Looking for the right volume per atom among crystals of space group P4_2/mnm

The task is to find, among 14 crystals of space group P4_2/mnm, a crystal whose volume per atom is 10.5 Å³ within 0.6 Å³. We use SevenNet-l3i5 in SevenNet 0.13.0 and calculate one candidate after the other. Before starting, here is the mean atomic mass of every candidate:

\begin{tabular}{lr}
\hline
candidate & mean atomic mass (u) \\
\hline
CoSb2O6 & 44 \\
MoO2 & 43 \\
K2Zn6O7 & 39 \\
CuBi2O6 & 64 \\
TaO2 & 71 \\
Al3Co & 35 \\
TiO2 & 27 \\
Na3AuO3 & 45 \\
VO2 & 28 \\
NbO2 & 42 \\
Ga3Co & 67 \\
In3Co & 101 \\
ZnSe & 72 \\
Y3Al2 & 64 \\
\hline
\end{tabular}

For crystals of space group P4_2/mnm, a higher mean atomic mass mostly goes with a larger volume per atom, according to earlier results. This helps us decide which candidate to try.

First we calculate Ga3Co and obtain 16.0 Å³. That is too high, so the next candidate should have a lower mean atomic mass: Na3AuO3, with 45 u. It gives 15.0 Å³. The value is too high, so we choose TiO2, which has a lower mean atomic mass of 27 u. The calculation gives 10.7 Å³. That meets the target of 10.5 Å³ within the tolerance, so this is the crystal we wanted.